### Matching a target Young's modulus within crystals of space group R3m

The question is which of 12 crystals of space group R3m has a Young's modulus of 36.46 GPa, within 4.00 GPa. The Young's modulus is calculated with PET-OMat-S in UPET, one candidate at a time. Earlier calculations give the mean nearest-neighbour distance of each candidate, as listed in the table below.

```
candidate	mean nearest-neighbour distance (Å)
CoNiPtSi3	2.32
Zn5TeSeS3	2.41
TiCoNi3Si10	2.34
MgZn2Cd2S5	2.42
In5As4P	2.65
Hg2TeSe	2.76
GaIn3SbAs3	2.63
TiNbSiC	2.29
ZnAl4As4Se	2.46
TaAlSiC	2.26
AlB3As2P2	2.06
In7As5P2	2.64
```

For crystals of space group R3m, earlier calculations indicate that where the mean nearest-neighbour distance is larger, the Young's modulus is mostly lower. This trend steers the search.

The search opens with AlB3As2P2, for which the result is 161.44 GPa. Since the result lies above the target, the next candidate should have a larger mean nearest-neighbour distance. The crystal ZnAl4As4Se, with 2.46 Å, gives 94.26 GPa. That is too high, so a crystal with a larger mean nearest-neighbour distance is chosen next: In5As4P, whose mean nearest-neighbour distance is 2.65 Å. It gives 68.24 GPa. The value is too high, which points to a larger mean nearest-neighbour distance. The next choice, Hg2TeSe at 2.76 Å, yields 37.42 GPa. This result lies within the tolerance, and the crystal is the one sought.